Which pressure gives HfO2 (P2_1/c) a density of 10.34 g/cm³? We accept any result within 0.03 g/cm³. To find out, we run PBEsol calculations in VASP. Keep in mind that only a few settings are available. They are 0, 3, 6 and 9 GPa.

Our starting point is 6 GPa. There the calculation gives 10.68 g/cm³. The current value is too high. Here the physics helps, since pressure raises the density. The next setting is therefore 3 GPa. It gives 10.50 g/cm³. A linear estimate from the last two runs points to about 0.3 GPa. We cannot use that exact value. The closest setting is 0 GPa, and it gives 10.33 g/cm³. This result is within the tolerance. No more runs are needed.